The task is to find the strain along [0001] under uniaxial stress at which the uniaxial stress of In2BAs3 (P3m1) reaches 0.977 GPa, within 0.100 GPa. Calculations with MACE-MPA-0 in MACE answer this. Calculations are available only at -1, -0.5, +0.5 and +1 %.

A first calculation at −0.5 % yields −0.479 GPa. A result that is too low calls for a change of setting. The change is chosen because more stretching needs more tensile stress. +0.5 % is taken next. It yields 0.478 GPa. A linear estimate from the last two runs puts the target near +1.02 %. The closest setting that can be used is +1 %. The run there gives 0.942 GPa. This value is close enough to the target. The search is complete.